## The volume per atom of crystals that contain arsenic and a search for a set value

Which of 12 crystals that contain arsenic has a volume per atom of 24.8 Å³, within 0.5 Å³? The volume per atom is calculated with PBE+U in VASP 6.6.1, one candidate at a time.

The mean atomic mass of each candidate is already known and is listed below.

```
candidate    structure  mean atomic mass (u)
V3AsO7             R3m                  30.9
Li3FeAs2O8        C2/c                  25.3
FeCuAsO4          Pnma                  36.9
KMn2As2O8          R-3                  32.8
Li6Eu6As17       I-43m                  76.8
Na2Mn3AsO8        R-3m                  29.6
NaVAs2O7            C2                  30.5
KEuFe4As4       P4/mmm                  71.4
CsMnAsO4          Pnma                  46.7
Na3Gd3GaAs4     P6_3mc                  82.7
Gd2Ni12As7         P-6                  73.5
VNi3AsO8          C2/m                  33.1
```

For crystals that contain arsenic, earlier results link mean atomic mass and volume per atom: where the mean atomic mass is higher, the volume per atom is mostly larger. This trend guides the choice.

The calculation for V3AsO7, the first candidate, gives 12.9 Å³. Too low, so we move to a higher mean atomic mass. For Na3Gd3GaAs4, with 82.7 u, the result is 24.9 Å³. With 24.9 Å³, Na3Gd3GaAs4 meets the target after two runs.